The aim is to find, among 10 crystals of space group P-6m2 that contain nitrogen, one with a density of states near the Fermi level of 0.158 states/eV per atom (tolerance 0.010 states/eV per atom). Each candidate is calculated in turn with r2SCAN+rVV10 in VASP 6.6.1. From earlier calculations, the candidates have the following volumes per atom:

| candidate | volume per atom (Å³) |
|---|---|
| ZrCrN2 | 10.667 |
| TaW2N3 | 10.336 |
| Al2B2SbN3 | 14.117 |
| Ga2IN | 21.461 |
| ZrVN2 | 10.228 |
| ZnSnN2 | 14.603 |
| ScV2BrN2 | 12.966 |
| Al2IN | 20.651 |
| ZrTiN2 | 10.760 |
| ZrHfN2 | 11.731 |

Earlier results for crystals of space group P-6m2 that contain nitrogen show that those with a larger volume per atom mostly have a lower density of states near the Fermi level, which guides the choice.

First up is ZnSnN2: 0.231 states/eV per atom.

Too high. Next is Al2IN, with the larger volume per atom of 20.651 Å³, giving 0.155 states/eV per atom.

The result is within tolerance, so this is the crystal sought, and the search ends after two runs.